## Tuning the minimum direct gap of NaSbO3 (R-3) by thickness of a film with (10-11) faces

This exercise finds the thickness of a film with (10-11) faces giving NaSbO3 (R-3) a minimum direct gap of 1.74 eV, within 0.02 eV. All runs are PBE+D3(BJ) calculations in CP2K 2026.2. Before the calculations, each structure was relaxed using PBE. Only the settings 4.5, 9, 13.5 and 18 Å are available for runs.

The search begins at 4.5 Å, with a result of 2.33 eV. The first result, taken at an end of the range, was too high. This leaves only one direction open. Running with 13.5 Å gives 1.69 eV.

The target is bracketed by 4.5 Å and 13.5 Å. A run at 9 Å gives 1.75 eV. The deviation from the target of 1.74 eV is within the tolerance, so no further runs are needed.